This memo tracks a search over 15 crystals of four elements. Target formation energy: -0.68 eV/atom, within 0.10 eV/atom. Runs use PBEsol in VASP, one crystal at a time. Earlier calculations give the volume per atom of each candidate:

| candidate | structure | volume per atom (Å³) |
|---|---|---|
| Hg2Pb2Te3Se | Fmm2 | 38.50 |
| Zn2BeSeS2 | I-4m2 | 18.43 |
| ZrSnPb2S6 | Cm | 26.56 |
| Sc4ZnGa2Ru | R-3m | 17.44 |
| ZnIn4NiO8 | F-43m | 12.66 |
| Mg2CdHgTe4 | Cm | 33.88 |
| Ba2H3NO6 | P-62m | 12.88 |
| Y2Ti2S3O3 | P-4m2 | 16.58 |
| BaSrPd4As4 | Cmmm | 20.02 |
| Al4NiIr2Ru | Cmmm | 12.93 |
| Ca3Hf3Cd2C2 | P-4m2 | 20.63 |
| TaAl2SbO8 | P2 | 10.04 |
| Sr2HfPbO6 | P4/m | 14.06 |
| SrScSi2Sn2 | Amm2 | 22.73 |
| BaY2HfO6 | R32 | 14.97 |

Earlier results for crystals of four elements show that a larger volume per atom mostly goes with a higher formation energy. This guides the choice. Run 1 is TaAl2SbO8. The formation energy comes out at -2.62 eV/atom. Too low. Next is a crystal with a larger volume per atom: ZrSnPb2S6, at 26.56 Å³. It gives -0.68 eV/atom. That matches the target of -0.68 eV/atom. This is the crystal sought.